Search over 13 crystals of space group Cm that contain oxygen for a volume per atom of 16.72 Å³, within 0.20 Å³. One PBE+U calculation per candidate, run in VASP. The table lists the mean atomic mass, known beforehand, for each candidate.

```
candidate    mean atomic mass (u)
Rb2Fe2Ge2O7                    42
Ba3V2AlO9                      46
Ta4Mn3O13                      55
Ba2Tl2CoO6                     76
Nb2VO7                         35
Cr3Fe3O8                       32
V8Mn3NiO16                     32
KV3AlO8                        27
VAgO3                          41
Nb2NiPb3O9                     67
Cs2VW3O12                      59
YCo3PbO7                       49
Cs5RbFe2O5                     72
```

In earlier results for crystals of space group Cm that contain oxygen, mean atomic mass and volume per atom mostly rise together: a higher mean atomic mass goes with a larger volume per atom. The next candidate is chosen on that basis.

Ba3V2AlO9 is calculated first and gives 12.79 Å³.

To bring the value up, Cs2VW3O12 is chosen for its higher mean atomic mass (59 u). Result: 15.65 Å³.

From the last two results on a straight line, the target lies at about 64 u in mean atomic mass. The run on Nb2NiPb3O9 (67 u) gives 14.02 Å³.

The rule of thumb fails for Nb2NiPb3O9: its result moved away from the target. So mean atomic mass is not the only factor. The search goes on. To bring the value up, Ba2Tl2CoO6 is chosen for its higher mean atomic mass (76 u). Result: 16.65 Å³.

This crystal matches the target within the tolerance, which ends the search after four runs.